### Screening crystals that contain arsenic for a target band gap

Which of 12 crystals that contain arsenic reaches a band gap of 1.53 eV, within 0.04 eV? To answer this, the band gap is computed with G0W0@LDA in ABINIT 10.8.3 for one candidate at a time. These calculations start from structures relaxed in a preceding step with PBEsol.

The following table lists the known mean atomic mass of each candidate.

| candidate | structure | mean atomic mass (u) |
|---|---|---|
| Al2InAs3 | P3m1 | 65.6 |
| Al2GaSb2As | Cm | 73.7 |
| Al2GaAs2P | P3m1 | 50.8 |
| CaMg2As2 | P-3m1 | 47.7 |
| KNaMg2As2 | P4mm | 43.4 |
| Al2SbAs | P3m1 | 62.7 |
| BAs | zinc blende | 42.9 |
| BAs | wurtzite | 42.9 |
| Ga3As2P | P3m1 | 65.0 |
| KSr2AsCl2 | P-6m2 | 60.0 |
| GaAs | wurtzite | 72.3 |
| NaSr2AsI2 | P-6m2 | 87.8 |

In earlier results for crystals that contain arsenic, crystals whose mean atomic mass is higher mostly have a band gap that is smaller, which serves as a guide for the selection.

Beginning with BAs (zinc blende), the workflow obtains a band gap of 1.86 eV.

This is too high, so the next candidate should have a higher mean atomic mass. The choice is Al2GaAs2P, whose mean atomic mass is 50.8 u, and it gives 1.54 eV.

Al2GaAs2P meets the target of 1.53 eV with 1.54 eV, after two runs.